Finding the biaxial strain in the (0001) plane that gives GeSiC2 (R3m) a chosen mean nearest-neighbour distance

For GeSiC2 (R3m), which biaxial strain in the (0001) plane gives a mean nearest-neighbour distance of 1.774 Å, within 0.001 Å? We answer this with calculations in GPAW, using PBEsol. The choice of settings is limited to 0, +1, +2 and +3 %, and no further values can be calculated.

The search starts at +2 %. The result there is 1.782 Å.
So far the result is too high. Given that stretching a crystal usually moves its atoms apart, the setting on the side indicated is 0 %, and it yields 1.765 Å.
Drawing a straight line through the last two results, we expect the target at about +1.1 %. The nearest setting we can use is +1 %. It gives 1.774 Å.
This is within the tolerance of the target, and the search is complete.

Taken together, the runs form the table below, arranged in the order in which they were made.

| strain (%) | mean nearest-neighbour distance (Å) |
|---|---|
| 2 | 1.782 |
| 0 | 1.765 |
| 1 | 1.774 |